The task in this entry is to find the share of Hf replaced by Ti at which the density of HfN (rock salt) comes to 6.832 g/cm³, with a tolerance of 0.600 g/cm³. I use PBEsol in VASP 6.6.1. Only the settings 0, 33.3, 66.7 and 100 % are open to calculation.

Beginning with 66.7 %, I get 8.692 g/cm³. The value is above the target. A single run does not tell me the direction, so I try 0 % next and get 14.125 g/cm³.

From the last two runs, a straight line points to about 90 %. At 100 %, the nearest available setting, the result is 5.523 g/cm³. Since the settings 66.7 % and 100 % are adjacent and bracket 6.832 g/cm³ without either coming within the tolerance, no setting satisfies the target. I take 100 %, with 5.523 g/cm³, as the closest result. Linear interpolation between the two suggests about 86 %.